Calculations with PBE in VASP are used to find the pressure that brings the volume per atom of GdMgHgPt (F-43m) to 20.420 Å³ within 0.050 Å³. Only the following settings can be evaluated: 0, 1.5, 3 and 4.5 GPa.

The first run, at 0 GPa, gives 21.420 Å³.

With the result too high, the next setting is chosen on the side indicated by physics: pressure lowers the volume per atom. The run at 3 GPa returns 20.702 Å³.

The linear estimate based on the last two runs is approximately 4.2 GPa. The closest setting that can be used is 4.5 GPa, and it yields 20.387 Å³.

The result agrees with the target of 20.420 Å³ within the tolerance, so no further runs are needed.

The runs described above are listed below in the order in which they were made.

| pressure (GPa) | volume per atom (Å³) |
|---|---|
| 0 | 21.420 |
| 3 | 20.702 |
| 4.5 | 20.387 |